Which of 14 crystals of space group P3m1 has a maximum zone-centre phonon frequency without LO shift of 303.2 cm⁻¹, within 10.0 cm⁻¹? We calculate the maximum zone-centre phonon frequency without LO shift one candidate at a time with MACE-MPA-0 in MACE 0.3.16. Already known for all candidates is the mean atomic mass, shown below.

```
candidate      mean atomic mass (u)
SiGeSn4O8                        50
HfTa2NbAl2Co6                    87
ZrHfGeO6                         49
HfTa3Nb2N6                       83
In2PN                            69
Zr2HfCN2                         67
NiIr2SiGe2                      103
MgCd2Cu3O6                       45
Mg2Cd2SeS3                       56
Cu4Te2SeS                        78
AlGa2As2N                        55
Co2NiRh                          70
Hg5PbSe6                        140
InB5Sb4P2                        60
```

Earlier results for crystals of space group P3m1 show that a higher mean atomic mass mostly goes with a lower maximum zone-centre phonon frequency without LO shift, which guides the choice.

We start with Mg2Cd2SeS3, whose maximum zone-centre phonon frequency without LO shift comes out as 342.2 cm⁻¹.

Since the value lies above the target, we turn to InB5Sb4P2, whose mean atomic mass is higher at 60 u. It gives 602.7 cm⁻¹.

Against the rule of thumb, the value for InB5Sb4P2 moved away from the target. The mean atomic mass is therefore only a partial guide, and the search proceeds. To lower the result, the next candidate has a higher mean atomic mass: NiIr2SiGe2 at 103 u, yielding 308.8 cm⁻¹.

The search stops here: this is the crystal sought.